Finding the strain along [001] under uniaxial stress that gives TaVSe4 (Cmmm) the wanted maximum atomic spin moment

For TaVSe4 (Cmmm) I looked for the strain along [001] under uniaxial stress that gives a maximum atomic spin moment of 1.71 μB, accepting a deviation of up to 0.01 μB. The calculations were done with PBE in VASP. Runs are available only at -1.5, -0.75, 0, +0.75 and +1.5 %.

The first run, at 0 %, gives 1.65 μB. That is too low, and one run does not tell me which direction to go, so I tried −0.75 % next. It gives 1.62 μB. A linear estimate from the last two points puts the target near +1.50 %. I ran the closest setting, +1.5 %, and got 1.70 μB. This meets the target: at +1.5 % the result is 1.70 μB. The search took three runs.